**The volume per atom of Al2CuIr (P4/mmm) as a function of pressure**

For Al2CuIr (P4/mmm), the volume per atom depends on the pressure. We look for the setting that gives 13.398 Å³, within 0.030 Å³, using PBE in CP2K. The available settings are limited to 0, 2, 4 and 8 GPa. Other settings cannot be computed.

A first calculation at 0 GPa gives 13.552 Å³. Here the result is too high. Since pressure lowers the volume per atom, we can tell where to look rather than guess. The next run uses 4 GPa, and it yields 13.238 Å³. A straight line through the last two runs reaches the target at about 2.0 GPa. The nearest available setting is 2 GPa, which gives 13.391 Å³. That value is near enough to the target, so we stop after three runs.